Using VASP with PBEsol, we search for the pressure at which the volume per atom of In2CuPS2 (I-4m2) equals 21.424 Å³, allowing 0.080 Å³. Runs can be performed at 0, 1.5, 3, 4.5 and 6 GPa, but not at any intermediate setting.

Our first run is at 0 GPa and gives 22.297 Å³. The result so far is too high. Since pressure lowers the volume per atom, we move to 3 GPa, which gives 21.454 Å³. This matches the target of 21.424 Å³ within the tolerance, so the search ends.